The aim is to find the share of C replaced by Si for which TaC (rock salt) has a volume per atom of 12.399 Å³, with a tolerance of 0.300 Å³. Each run is a calculation with MACE-MPA-0 in MACE 0.3.16. Calculations are available only at the following settings: 0, 25, 50, 75 and 100 %.

A first calculation at 0 % yields 11.163 Å³. With the first run at the edge of the range and its value too low, there is just one direction left. We continue with 50 % and obtain 13.666 Å³. A straight line through the two latest points meets the target at roughly 25 %, so the next run is at the nearest available setting, 25 %. It yields 12.376 Å³. This is within the tolerance, so the search stops here.